This part of the data set looks for a crystal among 9 crystals that contain selenium whose mean nearest-neighbour distance is 2.869 Å, to within 0.020 Å. Candidates are calculated one after the other with PBE+D3(BJ) in VASP. Before any calculation of the target property, the mean atomic mass of every candidate was already available, as listed below.

| candidate | mean atomic mass (u) |
|---|---|
| Bi2Sb2TeSe5 (Pm) | 118 |
| TaAlSe4 (P-6m2) | 87 |
| W4Se3S5 (Cm) | 94 |
| ZrHfTeSe3 (P2_1/m) | 106 |
| TiVSeS3 (P3m1) | 46 |
| LaCuBi2Se5 (P3m1) | 113 |
| HfSn3SeS7 (P3m1) | 70 |
| Hf4Te2Se5S (Pm) | 116 |
| MgZnSeS (P3m1) | 50 |

Since earlier results for crystals that contain selenium show that those with a higher mean atomic mass mostly also have a larger mean nearest-neighbour distance, the mean atomic mass served as a guide in choosing the next candidate.

The search starts with HfSn3SeS7, whose mean nearest-neighbour distance comes out at 2.584 Å. That result is too low, so the next candidate is a crystal with a higher mean atomic mass: Bi2Sb2TeSe5, whose mean atomic mass is 118 u. It gives 2.875 Å. This crystal is therefore the one the search was looking for, found after two runs.